The search for a given formation energy among crystals of space group R3

This section searches 9 crystals of space group R3 for one whose formation energy equals -3.18 eV/atom, allowing a deviation of 0.10 eV/atom. Each candidate is calculated separately in VASP 6.6.1 with r2SCAN. Values of the mean nearest-neighbour distance, obtained in earlier calculations, are available for all candidates and are given below.

| candidate | mean nearest-neighbour distance (Å) |
|---|---|
| NaNb2AgO6 | 1.995 |
| CoNi3Si4 | 2.324 |
| Ta3Nb3GaPt | 2.640 |
| ZnCdSi2O6 | 1.837 |
| Co3NiSi3Ge | 2.314 |
| YSc2AlO6 | 1.986 |
| NaZr2BiO6 | 2.118 |
| AlGa3S6 | 2.383 |
| Mg2ZrSiO6 | 1.875 |

Earlier results for crystals of space group R3 show that those with a larger mean nearest-neighbour distance mostly also have a higher formation energy. This tendency guides the choice of candidates here.

The first candidate is AlGa3S6, with a formation energy of -0.78 eV/atom.

Since the result exceeds the target, the next candidate is chosen with a smaller mean nearest-neighbour distance. This is Mg2ZrSiO6, with a mean nearest-neighbour distance of 1.875 Å, and its calculation yields -3.17 eV/atom.

This crystal is therefore the one that was sought, and the search ends after two runs.